Among 13 crystals of space group P4/nmm, one is sought whose density equals 2.22 g/cm³, to within 0.20 g/cm³. Candidates are calculated one after another with PET-OMAD-S, using UPET 0.3.1. The table below gives the mean atomic mass, known in advance, for every candidate.

\begin{tabular}{lr}
\hline
candidate & mean atomic mass (u) \\
\hline
LiBeSb & 46 \\
LaClO & 63 \\
CaTi2Pb2 & 110 \\
WO3 & 58 \\
CuBiTeO & 104 \\
BaSrAl8 & 44 \\
ZrSO & 46 \\
BaAgSF & 74 \\
NaAlSi & 26 \\
ZrWN & 96 \\
Cu2Ge & 67 \\
KMgBi & 91 \\
CaGeBN & 34 \\
\hline
\end{tabular}

Earlier results for crystals of space group P4/nmm show that those with a higher mean atomic mass mostly have a higher density, and this tendency guides the choice of candidates. The initial candidate, KMgBi, gives a value of 4.58 g/cm³. Since the value exceeds the target, the search turns to a crystal with a lower mean atomic mass, namely Cu2Ge (67 u). The result is 8.28 g/cm³. Against the expectation from the rule of thumb, Cu2Ge gives a value further from the target. The mean atomic mass is therefore not the sole factor, and the search proceeds. As the result is too high, NaAlSi is chosen next, its mean atomic mass of 26 u being lower. It produces 2.10 g/cm³. With this value the search is complete, as this crystal meets the requirement.